Among 9 crystals that contain strontium, one with a band gap of 2.62 eV, within 0.10 eV, is sought. Candidates are calculated one at a time with AM05 in Quantum ESPRESSO 7.5. Known values of formation energy from earlier calculations:

```
candidate    structure  formation energy (eV/atom)
SrPbO3            Imma                       -1.70
SrO           P6_3/mmc                       -2.65
Sr2VReO6         Fm-3m                       -2.40
BaSrPb2O6         Imm2                       -1.69
SrO        zinc blende                       -2.55
SrCu2S2         I4/mmm                       -0.87
SrO          rock salt                       -2.70
Sr2VReS6         Fm-3m                       -0.92
BaSrTi2O6        Fm-3m                       -3.11
```

The choice is guided by earlier results for crystals that contain strontium: where the formation energy is higher, values of band gap are mostly lower.

1. First comes SrO (rock salt), which gives 3.26 eV.
2. This is more than the target, which points toward a higher formation energy. Sr2VReO6, with -2.40 eV/atom, gives 0.00 eV.
3. Through the last two results, a straight line meets the target near a formation energy of -2.64 eV/atom. SrO (P6_3/mmc), with -2.65 eV/atom, is closest of those left and gives 2.75 eV.
4. The last two results, joined by a straight line, suggest a formation energy of about -2.64 eV/atom. Among the rest, SrO (zinc blende) (-2.55 eV/atom) is nearest. It gives 2.60 eV.

The search therefore ends here with the crystal sought.